This section follows a search through 13 crystals that contain boron for a volume per atom of 27.50 Å³, with a tolerance of 0.30 Å³, where each candidate was calculated in turn with PBE in VASP 6.6.1.

The mean atomic mass, already known for each candidate, is listed in the following table.

```
candidate	structure	mean atomic mass (u)
Be2B	antifluorite	10
Nd3Ni13B2	P6/mmm	68
Fe3CoB4	Imm2	34
Lu2Ni3B2C4	Cmmm	54
YMnB3C	Pbam	31
Sr2YCo13B2	P6/mmm	58
Ho5Cr2B6	R-3m	76
TiB	Pnma	29
Ta2FeWB3	Cmcm	91
Ca2Fe21B6	Fm-3m	45
OsBC	P6_3mc	71
BaB6	Pm-3m	29
In2BSb2As	Pm	93
```

Since earlier results for crystals that contain boron mostly pair a higher mean atomic mass with a larger volume per atom, candidates were chosen with this in mind. The search begins with Ho5Cr2B6, which gives a volume per atom of 15.19 Å³. To raise the value, the search moves to a higher mean atomic mass and takes In2BSb2As (93 u), which gives 27.61 Å³. This is the crystal the search was looking for, so no further candidates were examined.